The task is to find the strain along [110] under uniaxial stress at which the density of FeCoNi5Pt (P4/mmm) reaches 10.79 g/cm³, within 0.01 g/cm³. We answer this with PBE calculations in VASP. Runs are limited to -2.4, -1.2, 0, +1.2 and +2.4 %, and no other setting can be chosen.

At +2.4 %, the first calculation gives 10.63 g/cm³. The current value is too low. Since stretching a crystal usually lowers its density, the next setting has to lie on the side that corrects this, which is 0 %. It gives 10.73 g/cm³.

Drawing a straight line through the last two results, we expect the target near −1.4 %. We run the closest available setting, −1.2 %, and get 10.78 g/cm³. The result is within the tolerance, which ends the search.